This entry identifies which of 12 crystals of space group F-43m that contain indium has a maximum zone-centre phonon frequency without LO shift of 207.53 cm⁻¹, within 30.00 cm⁻¹. It calculates the maximum zone-centre phonon frequency without LO shift for one candidate at a time with SevenNet-l3i5 in SevenNet.

Each candidate already has a calculated volume per atom from earlier work, listed here:

```
candidate   volume per atom (Å³)
InCu2Au                     16.1
NbMnInCo                    14.8
BaCaInRuO6                  13.8
InBSeF4                     15.1
Na2InSn                     27.3
Na2AlIn                     23.6
Na2InPb                     28.2
MgIn4CdO8                   13.9
MgZnIn4O8                   13.3
BaSrTaInO6                  14.5
InBSF4                      13.8
ZnIn4CdO8                   13.9
```

The search relies on a trend from earlier results for crystals of space group F-43m that contain indium: where the volume per atom is larger, the maximum zone-centre phonon frequency without LO shift is mostly lower. Starting with BaCaInRuO6, the search obtains 777.40 cm⁻¹. The value is too high, so Na2InSn, with a larger volume per atom of 27.3 Å³, comes next and gives 134.64 cm⁻¹. That is too low, so the next candidate has a smaller volume per atom: Na2AlIn, with a volume per atom of 23.6 Å³. It gives 199.22 cm⁻¹. The search ends here, after three runs, with this crystal as the answer.